**Screening crystals of four elements by longitudinal speed of sound**

The aim is to find, among 9 crystals of four elements, one with a longitudinal speed of sound of 5.6 km/s, within 0.1 km/s. Candidates are calculated one by one with MACE-MPA-0 in MACE.

Each candidate's volume per atom is already known from earlier calculations, as listed below.

```
candidate           volume per atom (Å³)
Sr2RuPbO6 (P4/mmm)                 14.25
K2SrC2O6 (R-3m)                    15.68
Hf2GeSnO8 (Cmmm)                   11.92
TiAlCoIr (Pmmm)                    13.54
Na2TaNbO6 (Fm-3m)                  12.75
Mg2Zn2Te3Se (R3m)                  30.65
AlGa2In2N5 (R-3m)                  10.73
MnFe2Ni6Pt3 (Pmm2)                 12.62
InAu2BiO4 (P-3m1)                  17.06
```

Among crystals of four elements, a larger volume per atom has mostly gone with a lower longitudinal speed of sound in earlier results. The choice follows this trend.

1. The search starts with Mg2Zn2Te3Se, which gives 3.8 km/s.
2. Below the target. InAu2BiO4 has a smaller volume per atom, 17.06 Å³, and gives 3.6 km/s.
3. Contrary to the guide, InAu2BiO4 moves the result away from the target. Other factors besides the volume per atom matter here. The search continues. Since the value is too low, AlGa2In2N5 is tried next for its smaller volume per atom of 10.73 Å³. It gives 6.9 km/s.
4. Linear estimate: a volume per atom of about 13.22 Å³. Nearest remaining candidate: TiAlCoIr, at 13.54 Å³. Result: 5.6 km/s.

This is the crystal that was looked for, so the search ends.